At which biaxial strain in the (11-20) plane does the volume per atom of AlGa3P2N2 (P3m1) come to 15.827 Å³, within 0.040 Å³? We answer this with calculations using PBEsol in VASP. Only the settings -2, -1, 0, +1 and +2 % were available for the calculations.

At +1 %, the first calculation gives 15.649 Å³. The value so far is too low. Since stretching a crystal usually gives it more volume, the next setting should lie on the side that corrects this, so we try +2 %, which gives 15.850 Å³. That is close enough to the target of 15.827 Å³, and the search stops after two runs. To hit 15.827 Å³ exactly, interpolation between the runs suggests about +1.89 %.